There are 11 crystals that contain tantalum to choose from. We want a mean nearest-neighbour distance of 2.3038 Å, with a tolerance of 0.0200 Å. The unnamed code computes one candidate at a time with r2SCAN. The table below lists the known mean atomic mass of each candidate.

| candidate | mean atomic mass (u) |
|---|---|
| Ta5V2SiC6 (R3m) | 79.06 |
| LaScTa2Se8 (Cm) | 98.13 |
| Ta2S5 (C2/m) | 74.60 |
| TaNb (CsCl type) | 136.93 |
| TaNb2C3 (P-3m1) | 67.13 |
| La3Ta2N3O4 (I-4m2) | 73.72 |
| TaNbSi (P3m1) | 100.65 |
| TaW2Si6 (Fmmm) | 79.68 |
| TaNb2P3 (P2/m) | 76.61 |
| Ta2CoNi (Pmmm) | 119.88 |
| TaCu2W (Heusler) | 122.97 |

Among crystals that contain tantalum, a higher mean atomic mass mostly goes with a larger mean nearest-neighbour distance. Earlier results show this. We use it to pick the next candidate. The first calculation is for TaNb. It yields 2.8612 Å. The value is too high. We choose TaNb2P3, whose mean atomic mass is lower, at 76.61 u. It returns 2.4785 Å. Too high. The next candidate needs a lower mean atomic mass. We take TaNb2C3, at 67.13 u. The result is 2.2295 Å. A linear estimate asks for a mean atomic mass of about 69.96 u. Of the remaining crystals, La3Ta2N3O4 is nearest, with 73.72 u. This gives 2.1739 Å. This result of La3Ta2N3O4 runs against the guide. So the mean atomic mass is not the only thing that counts. We go on with the search. Since the value is too low, we move to a higher mean atomic mass. The candidate is Ta2S5 (74.60 u), which gives 2.2912 Å. The result meets 2.3038 Å. So this crystal is the answer.